### Target formation energy in crystals of space group I-42m

The search looks among 13 crystals of space group I-42m for one with a formation energy of -0.40 eV/atom ± 0.10 eV/atom. Candidates are calculated one by one with SevenNet-0 in SevenNet. The mean atomic mass of each candidate, known beforehand, is listed here.

```
candidate   mean atomic mass (u)
LiLaSn2O6                     48
Cu2HgSnS4                     72
CaTi2PbO6                     44
Cu2HgGeS4                     66
ZrHf2GeO8                     54
Cu2HgSnO4                     64
Cu2HgSnSe4                    95
Zr3TiO8                       37
Zn2GaAgS4                     55
BaSrHf2O6                     68
Cs3NbO8                       52
SrZr2PbO6                     57
Li2HgSiTe4                    94
```

Earlier results for crystals of space group I-42m show that those with a higher mean atomic mass mostly have a higher formation energy. This guides the choice of candidates.

First, Zr3TiO8 is calculated. Its formation energy is -3.28 eV/atom. Too low. Next is Cu2HgSnS4, whose mean atomic mass is higher at 72 u. Result: -0.30 eV/atom. This is the crystal the search was looking for.